Which of the crystals of four elements has the wanted Debye temperature

Among 11 crystals of four elements, we look for one whose Debye temperature is 745.97 K, to within 20.00 K. Each candidate is calculated separately with PET-OMat-S, using UPET. From earlier calculations, the volume per atom of each candidate is already known. The values are listed below.

| candidate | structure | volume per atom (Å³) |
|---|---|---|
| CuHgSeS | P3m1 | 23.6 |
| SiGe4SnN8 | R3m | 10.5 |
| YSc3InN5 | Cmmm | 12.6 |
| Hg5TeSe3S | Imm2 | 31.2 |
| Co2PdIrSi4 | Pm | 13.2 |
| Zr3V2CN4 | R-3m | 10.9 |
| ZnCu2SiSe4 | I-4 | 21.8 |
| NiPdPt2Ge4 | Pm | 16.1 |
| CoCu2SiTe4 | I-42m | 26.3 |
| RhRu3W2Mo2 | Pm | 14.9 |
| MgCd3HgSe5 | Cm | 29.5 |

In earlier results for crystals of four elements, crystals whose volume per atom is larger mostly have a Debye temperature that is lower. This gives us a reasonable order in which to try the candidates. Our starting candidate is YSc3InN5. Its Debye temperature turns out to be 669.48 K. The result is below the target. We therefore choose a candidate with a smaller volume per atom, namely SiGe4SnN8 at 10.5 Å³, and obtain 747.07 K. This crystal is the one we were looking for, so the search ends here.